The pressure at which VCoSe4 (Cmmm) reaches a target change in volume per atom

Calculations with LDA in VASP locate the pressure at which the change in volume per atom of VCoSe4 (Cmmm) comes to −3.942 %, accepting a deviation of 0.300 %. We compute this quantity only at 2.5, 5, 7.5 and 10 GPa.

The search begins at 10 GPa, which yields −7.272 %.

Because the first run sits at an extreme setting and its value falls short of the target, every remaining candidate lies on one side. The next run uses 5 GPa and yields −4.015 %. The result meets the tolerance, and no further runs are needed.